Screening crystals of three elements for a target static permittivity

Out of 14 crystals of three elements, one is sought whose static permittivity equals 8.9 within 0.4. The static permittivity is computed candidate by candidate with PBEsol in VASP.

The band gap of every candidate is known from earlier calculations. The following table collects these values.

```
candidate	structure	band gap (eV)
Zn2SeS	R3m	1.4
MgZn3O4	Pm-3m	1.1
Mg3CdO4	P-43m	2.0
AlCuS2	R-3m	1.3
Sr3PCl3	Pm-3m	1.5
BaSrTe2	R-3m	1.5
BSbO4	I-4	2.6
Na4BrCl3	Pm-3m	4.7
Na5LiS3	Imm2	2.6
ZrSiO4	F-43m	5.0
MgHgO2	R-3m	1.9
YAlO3	R-3	4.7
CsRb3F4	Pm-3m	5.2
MgZnO2	Fmm2	1.7
```

For crystals of three elements, the static permittivity has mostly decreased as the band gap increased in earlier results. The choice of the next candidate follows this pattern.

The calculation begins with CsRb3F4 and yields 8.2. Too low a value calls for a smaller band gap. The candidate ZrSiO4, with 5.0 eV, is calculated next and gives 4.2. With ZrSiO4, the value moved away from the target instead of toward it. The band gap does not account for everything. The search is continued. Since the result is too low, a candidate with a smaller band gap is chosen. BSbO4 has a band gap of 2.6 eV and gives 6.9. The target lies above this value. The next crystal should have a smaller band gap, and MgHgO2, at 1.9 eV, is chosen. Its result is 8.8. This crystal is therefore the one sought, and the search ends.